We search among 11 crystals of space group R-3m for one with an effective electron mass of 0.19 mₑ within 0.03 mₑ, computing one candidate after the other with PBEsol in VASP 6.6.1.

Earlier calculations give the minimum direct gap of each candidate, as the following table lists.

```
candidate   minimum direct gap (eV)
CaSnS2                         1.11
YSc2Al2N5                      1.32
Na4TlBrCl4                     3.84
Sr2SO                          2.68
SrZn4S5                        0.38
Sr2Ga2HgO6                     0.60
K2CaC2O6                       4.40
ScAuF4                         0.62
AlGaAg6F12                     0.59
Sc3NO3                         1.83
BaSnTe2                        1.20
```

We let earlier results guide the choice: for crystals of space group R-3m, the effective electron mass is mostly larger where the minimum direct gap is larger.

Sr2SO comes first. Its effective electron mass is 0.44 mₑ. The value lies above the target, so the next candidate has a smaller minimum direct gap: BaSnTe2 at 1.20 eV, giving 0.19 mₑ. With 0.19 mₑ, BaSnTe2 answers the question after two runs.